### Finding the strain along [0001] under uniaxial stress at which GaAlN2 (R-3m) reaches a set volume per atom

Aim: find the strain along [0001] under uniaxial stress at which the volume per atom of GaAlN2 (R-3m) reaches 8.834 Å³, within 0.008 Å³. Calculations with PET-MAD-S 1.6 in UPET 0.3.1 answer this. The available settings are -0.8, 0, +0.8 and +1.6 %. No other setting can be run.

The first run, at 0 %, gives 8.779 Å³. The value so far is too low. Since stretching a crystal usually gives it more volume, the next setting is +0.8 %. It gives 8.831 Å³. The result is close enough to the target. No further run is needed.